How the strain along [001] under uniaxial stress sets the minimum optical phonon frequency of SiO2 (P4_12_12)

Our aim is a minimum optical phonon frequency of 26.0 cm⁻¹ for SiO2 (P4_12_12), within 1.0 cm⁻¹, by choosing the strain along [001] under uniaxial stress. We find the right setting through r2SCAN calculations done with the unnamed code. Keep in mind that runs are possible at 0, +1, +2 and +3 % and at no other settings.

The first run, at 0 %, gives 49.2 cm⁻¹. Too high at the first, end-of-range setting. That leaves settings on one side only. The next, +1 %, gives 43.1 cm⁻¹. Fitting a straight line to the last two points, we expect the target at roughly +3.8 %. The closest available choice, +3 %, yields 25.9 cm⁻¹. The result is within the tolerance of the target value, so no further runs are needed. In total the search took three runs.